Using GAM in VASP 6.6.1, we calculate the electron affinity of GaInF6 (R-3) at several values of the thickness of a film with (11-20) faces until it reaches 5.947 eV, within 0.020 eV. The geometries were taken from an earlier relaxation with r2SCAN, a method different from the one used here. Here the available settings are 5.2, 7.8, 10.3 and 12.9 Å, and results exist for no others.

The first run, at 12.9 Å, gives 6.143 eV. We started at one end of the available settings, and the value there is too high. Only the settings on the opposite side can help, so the next run uses 7.8 Å and yields 5.933 eV. This meets the target of 5.947 eV within the tolerance, which ends the search.